**Matching a target Debye temperature within crystals of two elements**

This search covered 10 crystals of two elements and sought a Debye temperature of 639.9 K, within 10.0 K. Each candidate was calculated individually with revPBE using the unnamed plane-wave code. Values of the volume per atom from earlier calculations were available for all candidates and are given below.

```
candidate,structure,volume per atom (Å³)
ScIr3,Cu3Au type,15.5
TaN,rock salt,10.9
CrN,rock salt,9.2
ZrN,rock salt,12.3
FeIr3,Cu3Au type,14.2
TaIr3,Cu3Au type,15.2
InN,rock salt,13.3
HfIr3,Cu3Au type,15.8
TiN,rock salt,9.7
ZrIr3,Cu3Au type,15.9
```

Previous results on crystals of two elements showed the volume per atom and the Debye temperature mostly moving in opposite directions, those with a larger volume per atom having a lower Debye temperature. This guided the search.

The search started with TiN and obtained 906.8 K. Since the value exceeded the target, the next candidate was chosen with a larger volume per atom. The calculation for InN (13.3 Å³) yielded 467.8 K. The last two results, joined by a straight line, pointed to a volume per atom of about 11.9 Å³. Among those left, ZrN was closest at 12.3 Å³, and it gave 645.5 K. The search among crystals ended here, as this candidate matched the target within the tolerance.